Question: at which biaxial strain in the (001) plane does the volume per atom of CrAlB3 (Cm) reach 9.036 Å³, within 0.020 Å³? We answer this with PBE calculations in SIESTA. Runs can be done at -3, -2, -1 and 0 % and nowhere else. Any answer has to come from one of these settings.

At 0 %, the first calculation gives 9.190 Å³.
The search stands at a value that is too high. It is known that stretching a crystal usually gives it more volume. Following that, the next setting is −2 %. It gives 8.886 Å³.
The last two runs suggest, by a straight line, a setting of about −1.0 %. The closest we can use is −1 %. It gives 9.037 Å³.
The result falls within the tolerance. The search is done, with three runs in total.